**Finding the pressure that gives LaPb3 (Cu3Au type) a chosen density**

Using PET-OMAD-S in UPET, I searched for the pressure at which LaPb3 (Cu3Au type) has a density of 11.539 g/cm³, with a tolerance of 0.070 g/cm³. The calculations were limited to the settings 0, 2, 4 and 8 GPa. Any answer therefore refers to one of these values rather than to a point in between.

At 8 GPa, the first calculation gives 12.156 g/cm³. It is known that pressure raises the density. As the result up to this point was too high, this pointed towards 4 GPa, which gave 11.524 g/cm³. This lies close enough to the target of 11.539 g/cm³, and the search was therefore stopped after two runs.